## Selecting from crystals that contain germanium a crystal with a wanted minimum direct gap

Exercise: which of 15 crystals that contain germanium has a minimum direct gap of 1.56 eV, within 0.10 eV? The minimum direct gap is calculated with PBE in PySCF 2.15.1, one candidate at a time. Structures: relaxed with PBEsol before the calculations reported here. For each candidate, the mean atomic mass is given:

```
candidate,mean atomic mass (u)
Ge3N4 (P6_3/m),39.1
Si5GeC6 (P3m1),23.8
Ge2SnTe3 (Cm),107.8
HfGeO4 (P4/nbm),52.5
Cs2GePbCl6 (Fm-3m),75.8
Si2Ge (P-3m1),42.9
Cs2PtGe2 (P-3m1),121.2
Cs2GePbBr6 (Fm-3m),102.5
HfTiGe2O6 (P4/mmm),46.8
Cs2GePbI6 (Fm-3m),130.7
HfGeSn2N4 (Cm),68.1
SiGe (R3),50.4
GeSnO4 (Pnc2),42.6
Ru2SiGe (P2_1),75.7
Si5Ge (C2/m),35.5
```

Use the trend found earlier for crystals that contain germanium: a higher mean atomic mass mostly means a smaller minimum direct gap. Calculating HfGeO4 first yields a minimum direct gap of 3.85 eV. The result is above the target, so we move to a higher mean atomic mass and take Cs2PtGe2, at 121.2 u. Result: 0.31 eV. A linear estimate places the target at about 96.9 u in mean atomic mass. Of the remaining crystals, Cs2GePbBr6 (102.5 u) is nearest. Result: 0.87 eV. By a straight line through the last two points, the target needs a mean atomic mass near 79.5 u. Cs2GePbCl6, with 75.8 u, is closest among the rest and yields 1.25 eV. To bring the value up, we choose a lower mean atomic mass. HfGeSn2N4 has 68.1 u and gives 1.58 eV. This crystal meets the tolerance and ends the search.